Which pressure brings the mean nearest-neighbour distance of AlCuPt (Imma) to 2.4467 Å, within 0.0020 Å? Calculations with PBEsol, carried out in VASP 6.6.1, settle this. The settings open to calculation are 0, 2.5, 5 and 10 GPa.

A first calculation at 0 GPa gives 2.4798 Å.

The value so far is too high. It is known that pressure usually brings the atoms closer together. The next setting is therefore 5 GPa, on the side this points to. It gives 2.4626 Å.

By a linear estimate, the target lies at about 9.6 GPa. The closest setting we can use is 10 GPa, which gives 2.4471 Å.

This meets the target of 2.4467 Å within the tolerance. The search stops after three runs.